We now ask at which biaxial strain in the (110) plane the density of GaAlAs2 (P-4m2) reaches 4.395 g/cm³, to within 0.010 g/cm³, and we answer this with calculations using SevenNet-0+D3(BJ) in SevenNet 0.13.0. The only settings at which we can run the calculation are -3, -1.5, 0, +1.5 and +3 %.

The first run, at 0 %, gives 4.485 g/cm³. We know that stretching a crystal usually lowers its density. With the current value too high, this points us toward +1.5 %, and the run there gives 4.426 g/cm³. The last step went in the right direction but not far enough, so we move further on, to +3 %. It gives 4.371 g/cm³. Between the neighbouring settings +1.5 % and +3 % the result passes through the target of 4.395 g/cm³, but neither of them lands within the tolerance. The best we can offer is +3 %, at 4.371 g/cm³. A straight line through the two results suggests that the target corresponds to roughly +2.3 %.

The table below collects all of the runs just described, listed in the order in which they were carried out.

| strain (%) | density (g/cm³) |
|---|---|
| 0 | 4.485 |
| 1.5 | 4.426 |
| 3 | 4.371 |